We want the strain along [100] under uniaxial stress at which SiGe3Sn2N8 (Pm) has a minimum direct gap of 2.67 eV, to within 0.01 eV, and we find it with HSE06@PBE calculations in GPAW. These calculations start from structures that had already been relaxed with another method, PBEsol. Only 0, +1, +2 and +3 % are available as settings for the runs.

To begin with, a run at 0 % gives 2.83 eV. The opening run sat at one end of the range of settings, and its value was too high. With only one direction left to explore, we move to +1 %, which produces 2.79 eV. The result moved toward the target without reaching it. A run further on, at +3 %, gives 2.67 eV. This is close enough to the target of 2.67 eV, and the search stops.